The target is a transverse speed of sound of 4.133 km/s, within 0.080 km/s, among 15 crystals of space group C2/m that contain nitrogen. The transverse speed of sound is obtained for one candidate at a time from PET-OMAD-S calculations in UPET 0.3.1.

The known mean atomic masses of the candidates are listed in the table below.

\begin{tabular}{lr}
\hline
candidate & mean atomic mass (u) \\
\hline
Zr2HfN3 & 67 \\
Sc2AlGaN4 & 30 \\
Mg3ZnW4N8 & 62 \\
Ta3Nb4N7 & 72 \\
Hf3Ti4N7 & 59 \\
Y6GaInN8 & 52 \\
Sc4AlN5 & 28 \\
ScInN2 & 47 \\
YSc6InN8 & 37 \\
Ta2Nb4N3 & 86 \\
Zr4TeSeN4 & 63 \\
Ti4Mo3N7 & 41 \\
Y3Sc4N7 & 39 \\
WMo3N4 & 66 \\
Sc2AlInN4 & 36 \\
\hline
\end{tabular}

In earlier results for crystals of space group C2/m that contain nitrogen, the mean atomic mass and the transverse speed of sound mostly move in opposite directions: a higher mean atomic mass goes with a lower transverse speed of sound. This is used to select candidates.

The first crystal calculated is Mg3ZnW4N8, with the result 4.018 km/s.

As the value falls short of the target, the next candidate is chosen with a lower mean atomic mass. This is Hf3Ti4N7 (59 u), which yields 3.982 km/s.

Against the rule of thumb, Hf3Ti4N7 lies further from the target than the previous candidate. The mean atomic mass alone therefore does not determine the result, and the search proceeds. With the value too low, Y6GaInN8 is chosen next for its lower mean atomic mass of 52 u. Its result is 3.429 km/s.

The value obtained for Y6GaInN8 departs from the target rather than approaching it. This shows that the mean atomic mass is not the only relevant factor, and further candidates are considered. With the value too low, YSc6InN8 is chosen next for its lower mean atomic mass of 37 u. Its result is 5.155 km/s.

A straight line through the last two results puts the target at a mean atomic mass of about 46 u. Of those left, ScInN2 comes nearest (47 u), and it gives 4.098 km/s.

For ScInN2, the value of 4.098 km/s falls within the tolerance, which concludes the search after five runs.